On the pressure at which CdPbS2 (Cm) attains a prescribed volume per atom

We seek the pressure at which CdPbS2 (Cm) attains a volume per atom of 22.93 Å³, within 0.04 Å³, using r2SCAN+rVV10 calculations in VASP. Calculations are, however, available only at 0, 0.5, 1 and 1.5 GPa, so the answer must be drawn from these settings alone.

The first run, at 0 GPa, gives 23.69 Å³. 0.5 GPa is the setting taken next. The reasoning is straightforward: the value is at present too high, and pressure lowers the volume per atom. At 0.5 GPa the calculation gives 23.40 Å³. Taking the last two results to lie on a straight line gives an estimate of about 1.31 GPa, and the run is made at the nearest available setting, 1.5 GPa. It gives 22.92 Å³. The target of 22.93 Å³ is thereby met to within the tolerance, and the search stops here.